Screening of crystals of space group P-4m2 that contain arsenic for a chosen minimum direct gap

This search looks through 8 crystals of space group P-4m2 that contain arsenic for a minimum direct gap of 1.24 eV, within 0.05 eV. I ran r2SCAN calculations in GPAW for one candidate after another. I took the structures from an earlier relaxation at the PBEsol level. The candidates and their known mean atomic mass are as follows.

| candidate | mean atomic mass (u) |
|---|---|
| In4AsP3 | 78.39 |
| AlInAs2 | 72.91 |
| GaInAs2 | 83.60 |
| B2SbAs | 54.58 |
| Al2Ga2Sb3As | 79.20 |
| Ga4AsP3 | 55.84 |
| Al4AsP3 | 34.47 |
| GaIn2As2P | 80.03 |

Earlier results for crystals of space group P-4m2 that contain arsenic link the two properties: a higher mean atomic mass mostly means a smaller minimum direct gap. I pick the candidate accordingly.

1. My first calculation was for Ga4AsP3. It gave 1.81 eV.
2. To bring the value down, I picked AlInAs2, with a higher mean atomic mass (72.91 u), and got 1.23 eV.

With this result inside the tolerance, I have found the crystal, after two runs.